Goal: find the pressure at which the volume per atom of Ti2TaAl6 (C222) reaches 15.16 Å³, within 0.10 Å³. Calculated with PET-MAD-S 1.6 in UPET. We can compute at 0, 5, 10 and 20 GPa and at no other settings.

Initial setting 0 GPa. Got 16.43 Å³. Value too high at this point. Pressure lowers the volume per atom, so we try 10 GPa next. The run gives 15.11 Å³. That is within the tolerance. We stop here.